The target is a density of 5.249 g/cm³ for HfTi3O8 (C222), with a tolerance of 0.007 g/cm³. The biaxial strain in the (001) plane is varied between runs, each calculated with PBEsol in VASP 6.6.1. At settings other than -3, -2, -1 and 0 %, no runs could be done.

The search begins at 0 %, where the result is 5.209 g/cm³.

It is known that stretching a crystal usually lowers its density. With the current value too low, the search therefore moves to -1 %, where the result is 5.254 g/cm³.

With this value the tolerance is met, and the search is complete.

Interpolating between the calculated points, exactly 5.249 g/cm³ would be reached at about -0.89 %.